The aim was to find, among 13 crystals that contain gallium, one whose formation energy is -0.21 eV/atom to within 0.03 eV/atom, calculating candidates one after another with PBEsol in Quantum ESPRESSO. The mean nearest-neighbour distance of every candidate is available from earlier calculations and is collected here.

\begin{tabular}{lrr}
\hline
candidate & structure & mean nearest-neighbour distance (Å) \\
\hline
Sc3Al2GaN6 & Amm2 & 1.974 \\
Ga4As3P & R3m & 2.412 \\
YAl3Ga3InN8 & Pm & 1.942 \\
GaInN2 & P3m1 & 1.994 \\
Al2Ga2As3P & Cm & 2.409 \\
Al2Ga & CdI2 type & 2.848 \\
GaIn2Sb3 & P3m1 & 2.735 \\
Ga2In4As3P3 & P3m1 & 2.482 \\
AlGa2Sb2P & I-4m2 & 2.528 \\
Ga4AsP3 & P-43m & 2.371 \\
Al2GaIn2Sb5 & C2 & 2.685 \\
Ga3InSb4 & P3m1 & 2.669 \\
AlGa2BN4 & P-42m & 1.741 \\
\hline
\end{tabular}

The choice is guided by earlier results for crystals that contain gallium, in which a larger mean nearest-neighbour distance mostly came with a higher formation energy.

A first calculation for AlGa2BN4 yields a formation energy of -0.82 eV/atom.

Since the result is too low, we chose Ga4AsP3, whose mean nearest-neighbour distance is larger at 2.371 Å, and obtained -0.38 eV/atom.

A straight line through the last two results puts the target at a mean nearest-neighbour distance of about 2.614 Å. Of the remaining candidates, Ga3InSb4 (2.669 Å) comes nearest, and it gives -0.09 eV/atom.

The last two results, taken on a straight line, call for a mean nearest-neighbour distance near 2.546 Å, and the best match remaining, AlGa2Sb2P with 2.528 Å, gives -0.15 eV/atom.

Joining the last two results by a straight line suggests a mean nearest-neighbour distance of roughly 2.387 Å. The closest remaining candidate is Al2Ga2As3P, at 2.409 Å, which yields -0.39 eV/atom.

A linear estimate from the last two results points to a mean nearest-neighbour distance of about 2.498 Å. Among those left, Ga2In4As3P3 (2.482 Å) is closest, with a result of -0.22 eV/atom.

This is within the tolerance, so the crystal sought has been found after six runs.